### Dependence of the density of Mo2Te3Se (Imm2) on biaxial strain in the (010) plane

The question addressed is at which biaxial strain in the (010) plane the density of Mo2Te3Se (Imm2) comes to 7.261 g/cm³, within 0.020 g/cm³. It is answered with rev-vdW-DF2 calculations in VASP. Only the settings -1, 0, +1 and +2 % are available for runs.

The first run, at 0 %, gives 7.463 g/cm³. Because stretching a crystal usually lowers its density, and the value so far is too high, the search was moved to +1 %. A value of 7.356 g/cm³ was found. From a straight line through the two most recent results, the target is expected near +1.9 %. At +2 %, the closest available setting, 7.250 g/cm³ is obtained. The target of 7.261 g/cm³ is thereby met within the tolerance. No further runs are needed.